This entry records a search among 10 crystals of space group R-3m that contain oxygen for an elastic constant C12 of 115.3 GPa, within 1.0 GPa. I run LDA in VASP 6.6.1 for one candidate at a time. Below is the formation energy of each candidate, taken from earlier calculations.

| candidate | formation energy (eV/atom) |
|---|---|
| AlGaAu2O4 | −1.86 |
| AlAuO2 | −2.24 |
| SrMgO2 | −2.93 |
| AlCuO2 | −2.42 |
| LaCuO2 | −2.56 |
| Ca2Pt3O8 | −1.75 |
| SrCdO2 | −2.21 |
| CuScO2 | −2.68 |
| Ba2Pt3O8 | −1.60 |
| AlAgO2 | −2.33 |

In earlier results for crystals of space group R-3m that contain oxygen, the formation energy and the elastic constant C12 mostly rise together, with a higher formation energy usually meaning a higher elastic constant C12. This guides my choice.

I start with LaCuO2, which gives 78.9 GPa. To bring the value up I go to a higher formation energy: Ba2Pt3O8 at −1.60 eV/atom gives 115.5 GPa. This is the crystal I was looking for.